Which of 12 crystals that contain magnesium has an elastic constant C11 of 111 GPa, within 2 GPa? To find out, I calculated the elastic constant C11 of the candidates one at a time with PET-MAD-S 1.6 in UPET 0.3.1. As a starting point, here are the volumes per atom of the candidates from earlier calculations.

| candidate | structure | volume per atom (Å³) |
|---|---|---|
| Mg4TeSe2S | P3m1 | 27.1 |
| MgHg5Se3S3 | P3m1 | 27.3 |
| MgZn2SeS2 | I-4m2 | 21.6 |
| MgScS2I | I-4m2 | 26.8 |
| Mg2Zn3BeTe6 | P3m1 | 29.2 |
| MgSiAsP | R3m | 22.6 |
| Mg3GaAs | Pm-3m | 24.8 |
| Mg2SnPb2S5 | R3m | 22.6 |
| MgZrTlIr | F-43m | 18.6 |
| K2Mg2SbP | P3m1 | 34.8 |
| MgBeCd2Te4 | P3m1 | 31.6 |
| MgZn5Hg2Te8 | P3m1 | 30.8 |

Earlier results for crystals that contain magnesium show that those with a larger volume per atom mostly have a lower elastic constant C11. I used this to guide the choice of candidates. The search began with MgScS2I, which gave 65 GPa. The result being too low, the next candidate was MgZrTlIr, which has a smaller volume per atom (18.6 Å³). It gave 135 GPa. From a linear estimate through the last two results, a volume per atom of about 21.4 Å³ would be needed. The nearest candidate left was MgZn2SeS2, at 21.6 Å³, giving 111 GPa. This is the crystal I was looking for, so the search ends here.